### Finding a target bulk modulus among crystals that contain tin

Question: which of these 10 crystals that contain tin reaches a bulk modulus of 118 GPa, within 6 GPa? We answer it with PET-MAD-S 1.6 in UPET 0.3.1, one candidate per run. Earlier calculations provide one more number per candidate, the volume per atom. See the table.

| candidate | volume per atom (Å³) |
|---|---|
| Si4SnC5 (Cm) | 11.376 |
| Si2Sn3C3 (Pm) | 16.843 |
| Si5SnN8 (Pm) | 11.297 |
| Sn3SeS2 (P-3m1) | 25.604 |
| CaMgZn2Sn2Se8 (C2) | 28.721 |
| LiAg5Sn2 (Pm) | 18.544 |
| Zn4SiGeSn2N8 (P1) | 12.083 |
| GeSnBi2Sb2Te8 (C2/m) | 31.645 |
| Ca2SnPCl3 (P4/mmm) | 26.727 |
| HfW2SnTe8 (C2/m) | 30.283 |

This rule holds for crystals that contain tin in earlier results: if the volume per atom is larger, the bulk modulus is mostly lower. It guides the search.

First we calculate Ca2SnPCl3. Its bulk modulus is 43 GPa. The result is too low, so we go to a smaller volume per atom. The next candidate is Si2Sn3C3 (volume per atom 16.843 Å³). We get 114 GPa. This value is close enough to 118 GPa. We have found our crystal.